Which of 14 crystals that contain gadolinium has a Debye temperature of 171.56 K, within 7.00 K? Runs with PET-OMat-S in UPET test one candidate at a time.

The volume per atom of every candidate is known from earlier calculations:

| candidate | structure | volume per atom (Å³) |
|---|---|---|
| GdNiSi | P4/nmm | 18.09 |
| LiGd2ZnIn2 | P-6m2 | 23.92 |
| GdLuTe2 | R-3m | 29.11 |
| GdY | R-3m | 32.62 |
| Gd2SiGe | Amm2 | 23.16 |
| GdMgFe4 | F-43m | 15.03 |
| GdMgCo4 | F-43m | 14.45 |
| GdZn | CsCl type | 23.53 |
| GdCuSb | P6_3/mmc | 22.66 |
| GdMgIr4 | F-43m | 17.53 |
| GdInN2 | R-3m | 14.26 |
| LaGdPt2Bi2 | P-4m2 | 27.13 |
| GdYPt2Sn2 | R3m | 24.86 |
| GdHf2Ge2 | I4/mmm | 21.79 |

Earlier data on crystals that contain gadolinium: volume per atom and Debye temperature mostly move in opposite directions. So a larger volume per atom points to a lower Debye temperature. This guides the selection.

GdNiSi is calculated first. The Debye temperature is 311.59 K.

This is too high. The next choice is GdLuTe2, whose volume per atom is larger, at 29.11 Å³. It gives 169.70 K.

This is the crystal we were looking for. No further candidate is needed.